Search over shear strain between [0001] and [11-20] for MoTe2 (P6_3/mmc). Goal: minimum optical phonon frequency = 24.32 cm⁻¹ within 0.50 cm⁻¹. Runs: rev-vdW-DF2, VASP. Runs are available only at 0, +2.25, +4.5 and +6.75 %.

At +4.5 %: 19.72 cm⁻¹. Too low. One run does not show the direction, so a second run at +6.75 %: 15.55 cm⁻¹. A line through the last two results gives about +2.0 %. Nearest setting is +2.25 %, result 23.15 cm⁻¹. Still short of the target. Further on at 0 % gives 24.59 cm⁻¹. The result is close enough to 24.32 cm⁻¹. Search ends.